In this example we had 8 crystals of space group P6_3mc and wanted to find one with a volume per atom of 25.122 Å³, within 0.400 Å³. We calculated the volume per atom with LDA in VASP 6.6.1, one candidate at a time.

Before starting, we collected the known mean atomic mass of each candidate in a table.

| candidate | mean atomic mass (u) |
|---|---|
| LiZnSb | 64.7 |
| HgS | 116.3 |
| ReTeS | 115.3 |
| NbSiC2 | 36.3 |
| CdS | 72.2 |
| HfNiGe | 103.3 |
| ZnS | 48.7 |
| Ge3Sn | 84.1 |

From earlier results we knew that, for crystals of space group P6_3mc, the volume per atom mostly rose with the mean atomic mass. So when we needed a larger volume per atom, we looked at candidates with a higher mean atomic mass.

We started with LiZnSb. Its volume per atom was 19.156 Å³. This was too low, so next we chose a crystal with a higher mean atomic mass: HfNiGe, whose mean atomic mass is 103.3 u. It gave 14.892 Å³. The calculation for HfNiGe moved away from the target. This went against the rule of thumb, so the mean atomic mass did not tell the whole story. The search continued. Since the value was too low, the next candidate needed a higher mean atomic mass. We took HgS (116.3 u), which gave 24.846 Å³. That was close enough, and we had found the crystal we were after.